Among 12 crystals of space group R-3m that contain silver, one is sought whose product of resistivity and mean free path equals 9.041 ×10⁻¹⁶ Ω m² to within 0.100 ×10⁻¹⁶ Ω m². Candidates are calculated in turn with PBEsol, using VASP. Listed below is the volume per atom of each candidate, as found in earlier calculations.

| candidate | volume per atom (Å³) |
|---|---|
| Al2Co2Ag | 13.299 |
| AgW3 | 15.833 |
| Ag2Sb | 19.926 |
| Ag | 16.642 |
| Al2NiAg | 14.164 |
| CoCu2Ag | 12.596 |
| GaAg | 16.573 |
| AgSbTe2 | 26.946 |
| Cu2AgPt | 13.744 |
| InAg2 | 18.732 |
| MgAg | 18.092 |
| NiCu2Ag | 12.548 |

For crystals of space group R-3m that contain silver, previous results indicate that the product of resistivity and mean free path is mostly larger where the volume per atom is larger. The choice of the next candidate is based on this trend.

The search begins with Ag2Sb. Its product of resistivity and mean free path is calculated to be 10.815 ×10⁻¹⁶ Ω m². The value lies above the target. The search therefore turns to MgAg, whose volume per atom of 18.092 Å³ is smaller, and obtains 9.065 ×10⁻¹⁶ Ω m². This crystal is the one sought, and the search concludes after two runs.